At which pressure does the change in volume per atom of HfCo2Si2 (I4/mmm) come to −5.55 %, within 0.20 %? This is answered with calculations using PBE in VASP 6.6.1. At settings other than 4, 8, 12 and 16 GPa, no runs could be done.

At 4 GPa, the first calculation gives −1.99 %. With the first run at the limit of the range and its value too high, only the settings on the far side were left to try. 8 GPa came next and gave −3.78 %. A linear estimate from the last two runs puts the target at about 12.0 GPa, so the next run is at 12 GPa, the nearest setting available. It gives −5.42 %. This meets the target within the tolerance, which ended the search.